**Finding the pressure that gives NdYO3 (P3m1) a wanted density**

Question: at what pressure is the density of NdYO3 (P3m1) equal to 6.32 g/cm³, within 0.02 g/cm³? Method: PET-OMat-S calculations with UPET. Keep in mind that runs can be done at 0, 2, 4 and 8 GPa and nowhere in between.

Start with 8 GPa: the result is 6.71 g/cm³.

The current value is too high. Since pressure raises the density, we choose 2 GPa, and the result is 6.43 g/cm³.

A linear estimate from the last two runs points to about -0.4 GPa, so we run at 0 GPa, the closest setting, and get 6.33 g/cm³.

The result is within the tolerance, so no more runs are needed. The search took three runs.